This report follows a search among 15 crystals that contain sodium. The target is an effective hole mass of 2.27 mₑ within 0.10 mₑ, and we calculate each candidate with r2SCAN in GPAW 26.7.0. The candidates and their band gaps, known from earlier calculations, appear in the table.

| candidate | band gap (eV) |
|---|---|
| Na3Sb (P6_3/mmc) | 1.0 |
| Na3BN2 (P2_1/c) | 2.2 |
| NaBiO2 (I4_1/amd) | 1.2 |
| NaAgPdH4 (I-4m2) | 0.4 |
| Na2GeO3 (Cmc2_1) | 3.8 |
| Na2SrPbS4 (I-42m) | 2.1 |
| NaAgGeS3 (P2_1) | 1.8 |
| NaCaBr3 (cubic perovskite) | 3.8 |
| NaGeI3 (R3m) | 1.3 |
| NaTlCl3 (Fm-3m) | 1.1 |
| Na6ZnSe3S (P6_3mc) | 2.5 |
| K3NaSe2O6 (P-3) | 4.8 |
| NaLaZrHfO6 (I-4) | 4.4 |
| NaAgSe (P4/mmm) | 0.4 |
| NaTi2BiO6 (P4mm) | 2.8 |

For crystals that contain sodium, earlier results show that the effective hole mass mostly rises with the band gap, with a larger band gap giving a larger effective hole mass. This steers the search.

For NaLaZrHfO6, the first candidate, we get 1.22 mₑ.

Too low. We therefore turn to K3NaSe2O6, whose band gap is larger at 4.8 eV, and obtain 2.26 mₑ.

This is the crystal in question, and the search ends after two runs.